The aim was to find the strain along [100] under uniaxial stress at which the volume per atom of PbTiO3 (P4mm) reached 13.17 Å³, within 0.01 Å³. Each run was an r2SCAN calculation in VASP 6.6.1. Runs were possible only at -3.6, -2.4, -1.2 and 0 %.

The first calculation was done at 0 % and gave 13.04 Å³.

Because the first run had already used an extreme setting and its value was too low, the search could only move in one direction. The next run used -2.4 %, which gave 13.26 Å³.

A straight line through the last two runs reached the target at about -1.4 %. The nearest available setting was -1.2 %, which gave 13.17 Å³.

The result matched the target of 13.17 Å³ within the tolerance, and no further runs were made.